### Finding the strain along [0001] under uniaxial stress that gives LaCu2 (P6/mmm) its wanted volume per atom

This search asks at which strain along [0001] under uniaxial stress LaCu2 (P6/mmm) reaches a volume per atom of 19.19 Å³, within 0.01 Å³. GPAW with LDA supplies the values. The available runs use 0, +0.8, +1.6 and +2.4 %, and nothing lies in between.

Starting at +0.8 %, we find 19.26 Å³.

The current result is too high. Since stretching a crystal usually gives it more volume, the next run moves to 0 %, which gives 19.19 Å³. That is close enough to the target of 19.19 Å³, and the search ends here.